Matching a chosen electron affinity within films with (11-20) faces that contain sulfur

Runs with LDA in SIESTA 5.4.2 are made on 12 films with (11-20) faces that contain sulfur, one candidate at a time, to find one with an electron affinity of 4.673 eV to within 0.060 eV. The table below gives the band gap of every candidate, taken from earlier calculations.

<table>
<tr><th>candidate</th><th>crystal structure</th><th>film</th><th>band gap (eV)</th></tr>
<tr><td>Mg4Se3S(11-20)</td><td>R3m</td><td>10.3 Å</td><td>2.82</td></tr>
<tr><td>CaPbTeS(11-20)</td><td>–</td><td>9 Å, S at the surface</td><td>1.45</td></tr>
<tr><td>Zn2SeS(11-20)</td><td>P3m1</td><td>5.8 Å</td><td>2.76</td></tr>
<tr><td>MgZnSeS(11-20)</td><td>P3m1</td><td>8.1 Å</td><td>2.78</td></tr>
<tr><td>CdHgS2(11-20)</td><td>R3m</td><td>8.3 Å</td><td>1.32</td></tr>
<tr><td>MgSnCS(11-20)</td><td>R3m</td><td>3.8 Å</td><td>0.90</td></tr>
<tr><td>Li2S(11-20)</td><td>P6_3/mmc</td><td>9.7 Å</td><td>3.01</td></tr>
<tr><td>CdHgSeS(11-20)</td><td>R3m</td><td>6.4 Å</td><td>1.30</td></tr>
<tr><td>NaAlSeS(11-20)</td><td>R3m</td><td>16.2 Å</td><td>1.84</td></tr>
<tr><td>MgCdTeS(11-20)</td><td>R3m</td><td>4.3 Å</td><td>2.69</td></tr>
<tr><td>In2SiS(11-20)</td><td>R3m</td><td>6.4 Å</td><td>0.28</td></tr>
<tr><td>Ge2TeS(11-20)</td><td>R3m</td><td>10.0 Å</td><td>0.59</td></tr>
</table>

Among films with (11-20) faces that contain sulfur, a larger band gap has mostly gone with a smaller electron affinity in earlier results. The search uses this as a guide.

Starting with CaPbTeS(11-20): 3.217 eV. Below target, hence a candidate with a smaller band gap: In2SiS(11-20), with 0.28 eV, giving 4.699 eV. This crystal is the one sought, and the search ends.